For VW3 (Cmmm), the biaxial strain in the (010) plane is adjusted until the calculated volume per atom lies within 0.020 Å³ of 15.214 Å³. All runs use AM05 in SIESTA. Calculations are available only at the following settings: 0, +0.8, +1.6 and +2.4 %.

A first calculation at 0 % returns 15.093 Å³.
Present result: too low. Relevant relation: stretching a crystal usually gives it more volume. Next setting: +0.8 %. Result at +0.8 %: 15.223 Å³.
The deviation from 15.214 Å³ is within the tolerance. The search is complete after two runs.